## Which of the crystals that contain strontium has the wanted formation energy: work so far

This search covers 8 crystals that contain strontium. The aim is a formation energy of −2.83 eV/atom, with a tolerance of 0.10 eV/atom, and the formation energy is computed with PBEsol in VASP 6.6.1 for one candidate at a time. Previous calculations supply the volume per atom of each candidate. They are summarised in the following table.

```
candidate    structure  volume per atom (Å³)
SrCa2PbO        P4/mmm                  23.8
SrIn2         P6_3/mmc                  28.7
SrCuPt            Imma                  18.6
Sr3Zr3Sn2C2      P-4m2                  22.7
BaSrZrSnO6        P4mm                  14.1
SrHfZn6Ge3         P-6                  17.5
BaSrHfSnO6    P4_2/mmc                  13.9
SrCrO4          P2_1/c                  14.1
```

We let earlier results guide the search. For crystals that contain strontium, those with a larger volume per atom have mostly shown a higher formation energy.

The search begins with SrHfZn6Ge3, with a formation energy of −0.24 eV/atom. The target lies lower, so we went to a crystal with a smaller volume per atom: BaSrZrSnO6, at 14.1 Å³, which gives −2.87 eV/atom. With this value inside the tolerance, the search is complete and this crystal is the answer.